Finding the thickness of a film with (10-10) faces that gives LiI (wurtzite) the wanted band gap

For LiI (wurtzite), we search for the thickness of a film with (10-10) faces that gives a band gap of 4.39 eV, within 0.01 eV. Each run uses PBE in Quantum ESPRESSO. Only 4, 7.9, 11.9 and 15.8 Å are available as settings for the runs.

We begin with 7.9 Å, which gives 4.47 eV. The value is too high. With only one run we cannot tell the direction, so a second run at 4 Å follows and gives 4.76 eV. Since that step goes the wrong way, we try 15.8 Å, on the other side, which gives 4.36 eV. We take 11.9 Å next, as the target lies between the values at 7.9 Å and 15.8 Å. This run gives 4.39 eV. This lies within the tolerance, so the search stops here after four runs.

The table gives the full list of runs in the order in which they were made.

| thickness (Å) | band gap (eV) |
|---|---|
| 7.9 | 4.47 |
| 4 | 4.76 |
| 15.8 | 4.36 |
| 11.9 | 4.39 |